The target is a maximum zone-centre phonon frequency without LO shift of 115.1 cm⁻¹ ± 2.0 cm⁻¹ for InTe (rock salt). The biaxial strain in the (001) plane is varied, and each setting is evaluated with PBEsol in VASP. Runs can be carried out at -3.6, -2.4, -1.2 and 0 % and at no other settings.

An initial calculation at −1.2 % resulted in 102.5 cm⁻¹.

A value below the target was obtained, and one run alone gives no direction, so −3.6 % was tried next, with the result 128.8 cm⁻¹.

A linear estimate from the last two results places the target near −2.3 %. The closest available setting is −2.4 %, which gave 116.0 cm⁻¹.

This lies within the tolerance, and the search was completed.